Aim: find which of 13 crystals that contain gallium has a band gap of 3.5 eV, within 0.2 eV. The band gap is calculated with LAK in VASP, one candidate at a time. The structures used here come from a relaxation with PBE. That step came first.

Known mean atomic mass of the candidates:

```
candidate    structure  mean atomic mass (u)
AlGa2In3N6        P3m1                    50
Al2Ga3InN6          Cm                    38
Ga4BiP3          P-4m2                    73
AlGa5P2N4           Cm                    41
ScGaBi2O6           R3                    63
GaInN2           F-43m                    53
Ga2AsP             R3m                    61
AlGa2N3          P-3m1                    35
GaInSnO5          P2/m                    48
GaAgSeS     I2_12_12_1                    72
YGaO3             R-3c                    41
Al2GaP3O12          C2                    23
Al3Ga2BN6         P3m1                    26
```

For crystals that contain gallium, earlier results link mean atomic mass and band gap. A higher mean atomic mass mostly comes with a smaller band gap. The choice below follows this.

1. Run 1 is for AlGa2In3N6. It gives 0.9 eV.
2. The result is too low. Next is a crystal with a lower mean atomic mass: Al3Ga2BN6, with 26 u. It gives 3.6 eV.

It meets the target of 3.5 eV within the tolerance. The search stops after two runs.